### Finding the biaxial strain in the (10-10) plane at which AlGa5N6 (P3m1) reaches a target minimum direct gap

To locate the biaxial strain in the (10-10) plane at which AlGa5N6 (P3m1) attains a minimum direct gap of 2.215 eV within 0.010 eV, we performed PBEsol calculations in SIESTA 5.4.2 at several settings. As a preliminary step, the crystal structures had been relaxed with PBE, and these structures were then used unchanged. The setup permits computations at -3.6, -2.4, -1.2 and 0 %, and no further settings are included in the series.

At 0 %, the starting point of the search, the result is 2.016 eV. With the first run placed at the outermost setting and its result below the target, every remaining candidate lies on one side. The next step is −1.2 %, and it gives 2.102 eV. From a straight line through the last two points, the target should lie at about −2.8 %. The closest setting that can be used is −2.4 %, which yields 2.170 eV. Fitting a straight line to the last two results suggests a setting of about −3.2 %. The run at −3.6 %, which is closest to this estimate, gives 2.219 eV. This lies within the tolerance around the target of 2.215 eV, so the search ends here after four runs.